We run VASP 6.6.1 with PBEsol on AlGa5As3P3 (Pmm2) and change the strain along [001] under uniaxial stress until the mean nearest-neighbour distance lands on 2.401 Å, within 0.001 Å. The settings we can actually compute are -2, -1, 0, +1 and +2 %, and that is the full list.

We begin with -1 %, which gives 2.396 Å. Right now we are too low. Here the physics helps: stretching a crystal usually moves its atoms apart. That points us to 0 %, which gives 2.398 Å.

We're heading the right way and need to go further, so we run +1 % and get 2.401 Å. Close enough: the result sits within the tolerance, so the search ends here.